At which biaxial strain in the (001) plane does the minimum direct gap of MgGa2GeN4 (I-4) come to 3.214 eV, within 0.007 eV? We settle this by calculations with HSE06@PBE in GPAW. Before these calculations, all structures were relaxed with PBEsol. Calculations are available only at the following settings: -0.75, 0, +0.75 and +1.5 %.

We begin at -0.75 % and obtain 3.303 eV. Starting at the limit of the range, the first run gave too high a value. The remaining settings all lie on one side of it. Of these, +0.75 % comes next. Its run gives 3.213 eV. Since this agrees with 3.214 eV within the tolerance, the search is complete after two runs.